**Finding the biaxial strain in the (001) plane that gives SrZrO3 (Pnma) a chosen density**

This section records a search for the biaxial strain in the (001) plane at which the density of SrZrO3 (Pnma) equals 5.369 g/cm³ to within 0.007 g/cm³. All runs used PBEsol in Quantum ESPRESSO. I can only run the calculation at the following settings: 0, +0.75, +1.5 and +2.25 %.

At 0 %, the first run gives 5.512 g/cm³. So far the value is too high. Since stretching a crystal usually lowers its density, I moved to +1.5 %, which gives 5.417 g/cm³.

A straight line through the last two runs reaches the target at about +2.26 %. The nearest setting available is +2.25 %, which gives 5.371 g/cm³. This is within the tolerance, so I ended the search here.